### On the biaxial strain in the (111) plane required for a given mean nearest-neighbour distance of Ni3Ge (Cu3Au type)

This section seeks the biaxial strain in the (111) plane that brings the mean nearest-neighbour distance of Ni3Ge (Cu3Au type) to 2.384 Å within 0.006 Å, using a series of PBEsol calculations in VASP. The set of settings at which calculations were possible is limited to -4.5, -3, -1.5 and 0 %.

Calculated at 0 %, the value is 2.493 Å. The search has so far produced a value that is too high. As stretching a crystal usually moves its atoms apart, the next run is made at -1.5 %, which returns 2.456 Å. Drawing a straight line through the two most recent results suggests about -4.4 %. The run is therefore made at -4.5 %, the nearest available setting, and yields 2.381 Å. The target is thus reached within the tolerance, and the search ends here.